NaCl (rock salt): reaching a target band gap by varying the volume per atom

The task is to find the volume per atom at which NaCl (rock salt) has a band gap of 9.36 eV. A deviation of 0.01 eV is allowed. Each run uses BHLYP in VASP 6.6.1. Settings in between cannot be run. The allowed settings are 21.813, 22.249, 22.685 and 23.121 Å³.

We begin with 22.685 Å³. This gives 9.27 eV. We are below the target. With one run, the trend is unknown. The next run is at 22.249 Å³ and gives 9.36 eV. The tolerance is met. The search took two runs in total.